# Crystals that contain aluminium and the search for a wanted minimum direct gap

We look among 10 crystals that contain aluminium for one whose minimum direct gap equals 1.812 eV to within 0.200 eV. Each candidate in turn receives a G0W0@PBE calculation in VASP 6.6.1. We take the crystal structures from relaxations carried out beforehand with r2SCAN.

The table below gives the known mean atomic mass of each candidate.

\begin{tabular}{lr}
\hline
candidate & mean atomic mass (u) \\
\hline
AlInHgTe2S2 (C2) & 94.53 \\
Al5GaAs2P4 (Cm) & 39.86 \\
AlGaBN3 (P3m1) & 24.92 \\
AlIn2Sb3 (Imm2) & 103.65 \\
AlGaInAs3 (P3m1) & 72.72 \\
AlIn3P4 (Cm) & 61.92 \\
Al3SbAsP (Imm2) & 51.43 \\
AlGaIn2N4 (Pm) & 47.80 \\
GaAlAs2 (P3m1) & 61.64 \\
YAlO3 (cubic perovskite) & 32.78 \\
\hline
\end{tabular}

The choice of the next candidate follows a trend seen in earlier results for crystals that contain aluminium: a higher mean atomic mass mostly comes with a smaller minimum direct gap. The search starts with AlGaInAs3. Its minimum direct gap is 0.829 eV. Since the result falls short of the target, the next candidate has a lower mean atomic mass. We take GaAlAs2 (61.64 u) and find 1.520 eV. This result is too low, so we turn to a crystal with a lower mean atomic mass: Al3SbAsP, whose mean atomic mass is 51.43 u. It gives 1.926 eV. Here the result agrees with the target of 1.812 eV, which identifies this crystal as the one sought.